At which pressure does the lattice parameter a of TiBiO3 (cubic perovskite) come to 3.948 Å, within 0.003 Å? The question was answered with PBE calculations carried out in VASP. Runs are available at 0, 2, 4 and 6 GPa and at no other settings, which means the setting in question can only be one of these.

The first run, at 0 GPa, gives 3.969 Å. It is known that pressure usually shortens the lattice parameters. With the current value too high, this pointed the search toward 2 GPa, and the run there gave 3.954 Å. The last step went in the right direction but not far enough, so the next run goes further, to 6 GPa, and gives 3.927 Å. Since the results at 2 GPa and 6 GPa bracket the target, 4 GPa, which lies between them, is tried next. It gives 3.940 Å. Although 3.948 Å falls between the results of the adjacent settings 2 GPa and 4 GPa, neither lies within the tolerance, so the search ends without a match. The best available setting is 2 GPa, giving 3.954 Å, and interpolating linearly between the two results gives about 2.9 GPa.